To identify a crystal with a density of 6.34 g/cm³ (tolerance 0.20 g/cm³) among 12 crystals that contain oxygen, r2SCAN calculations were run in VASP for one candidate at a time.

For all candidates, the mean atomic mass had been determined previously. The values are listed below.

```
candidate          mean atomic mass (u)
BaZr2PbO6 (P4mm)                   62.3
HfGeO4 (P2_1/c)                    52.5
TiRuW2O8 (Cm)                      53.7
ZrSi2GeO8 (P3m1)                   29.0
MgZnCd2O4 (P1)                     47.3
Ca8BiSb3O2 (Amm2)                  66.2
Ba2MnMoO6 (Fm-3m)                  52.2
Sr2TiRuO6 (I4/m)                   42.0
WPb3O6 (Fm-3m)                     90.1
BaSn2PbO6 (Pmm2)                   67.8
Mg2SiO4 (I-42d)                    20.1
WGeO4 (Pnna)                       53.4
```

The choice was guided by earlier results for crystals that contain oxygen, in which a higher mean atomic mass mostly went with a higher density.

Starting with Sr2TiRuO6, we obtained 5.80 g/cm³. The next candidate, MgZnCd2O4, was chosen for its higher mean atomic mass of 47.3 u, because the previous value was too low. It gave 5.64 g/cm³. For MgZnCd2O4, the value moved away from the target in spite of the rule of thumb. Other factors besides the mean atomic mass evidently played a role, and further candidates were calculated. As the last result was too low, the search moved to a higher mean atomic mass and took TiRuW2O8 (53.7 u), giving 7.78 g/cm³. From the last two results, a straight line indicated a mean atomic mass of about 49.4 u. Of the crystals not yet calculated, Ba2MnMoO6 (52.2 u) was closest and gave 6.31 g/cm³. This crystal met the requirement, and the search ended after four runs.